Here, 15 crystals of four elements are candidates for a mean nearest-neighbour distance of 3.065 Å, with a tolerance of 0.040 Å. Their mean nearest-neighbour distances are calculated singly with PBEsol, run in GPAW 26.7.0, until one fits.

The mean atomic mass is already known for each candidate and is listed in the following table.

| candidate | structure | mean atomic mass (u) |
|---|---|---|
| MgZnCd2O4 | Pm | 47.3 |
| Ga2In2Te3Se | Pmm2 | 103.9 |
| GaInSeS | Pm | 73.9 |
| SrZrFe2O6 | Imm2 | 38.7 |
| NaAg2BiTe4 | I-42m | 119.8 |
| NiPd2PtSi4 | Pm | 72.4 |
| GePbB2O6 | R-3 | 39.7 |
| Rb2SeI3Cl3 | R3m | 81.9 |
| Al3GaB2As6 | P31m | 51.8 |
| HfTiGe2O8 | Pm | 41.6 |
| Co2NiRuSi8 | C2/m | 41.9 |
| BaCaW2O8 | I-4 | 56.1 |
| Sc2SiGeO7 | Cm | 27.5 |
| Sr2ScVO6 | I4/m | 36.7 |
| Pb8Te6SeS | P-1 | 158.4 |

For crystals of four elements, earlier work suggests a general tendency: where the mean atomic mass is higher, the mean nearest-neighbour distance is mostly larger as well. The search makes use of this.

Beginning with Ga2In2Te3Se, the mean nearest-neighbour distance is found to be 2.877 Å. Too low, then. Moving to a higher mean atomic mass leads to NaAg2BiTe4 (119.8 u), for which the calculation returns 2.790 Å. Here the rule of thumb fails: NaAg2BiTe4 moves the result away from the target, showing that the mean atomic mass does not tell the whole story. The search carries on. With the value below the target, Pb8Te6SeS is chosen for its higher mean atomic mass of 158.4 u. Its result is 3.091 Å. The result identifies this crystal as the one sought, which concludes the search.